### Worked example: the shear strain between [110] and [001] at which C (diamond) reaches a given band gap

Here the shear strain between [110] and [001] is varied until the band gap of C (diamond) lies within 0.010 eV of 4.191 eV. Every run uses PBE+D3(BJ) and the program SIESTA. The settings at which a run can be made are 0, +1.8, +3.6 and +5.4 %, and none besides.

The first run, at +5.4 %, gives 3.962 eV. With the first run made at a limit of the range and its value too low, settings on only one side are left for consideration. +3.6 % is selected next. The result is 4.100 eV.

From a linear estimate, about +2.4 % should hit the target. The closest available setting is +1.8 %, and its result is 4.190 eV. So +1.8 % is the answer, since it gives 4.190 eV. This took three runs.